Which of these 12 crystals of space group Cm has a band gap of 1.24 eV, within 0.03 eV? To answer that, the candidates were calculated one at a time with HSE06@PBE in GPAW. The structures were not relaxed with the same method. That step had been done with PBEsol beforehand.

What we did know from the start is the mean atomic mass of each crystal:

| candidate | mean atomic mass (u) |
|---|---|
| La4SeS3O4 | 66.23 |
| AlIn3As4 | 83.89 |
| BePb4SeS4 | 104.50 |
| Mg2Sn2SeS3 | 57.65 |
| Al2Ga3Sb4As | 82.51 |
| AlIn4As2P3 | 72.90 |
| Ga2InP3 | 57.86 |
| Ga3In2As3P2 | 72.55 |
| Zn4S3O | 46.71 |
| Al2In3As4P | 72.91 |
| Hg4Pb4SeS7 | 120.91 |
| AlIn2B3N6 | 31.09 |

The choice is guided by earlier results for crystals of space group Cm: in those, a higher mean atomic mass mostly came with a smaller band gap. Starting with La4SeS3O4, the calculated band gap is 2.00 eV. The result is above the target. I therefore moved to a crystal with a higher mean atomic mass, namely BePb4SeS4 (104.50 u), which gives 1.16 eV. The result is below the target. I therefore moved to a crystal with a lower mean atomic mass, namely AlIn3As4 (83.89 u), which gives 0.85 eV. Against expectation, the result for AlIn3As4 is further from the target. The mean atomic mass is evidently not the whole story, so the search continues. Since the value falls short, the next candidate is Ga3In2As3P2, whose mean atomic mass of 72.55 u is lower. The result is 1.22 eV. This is close enough to the target of 1.24 eV, so the search ends here, after four runs.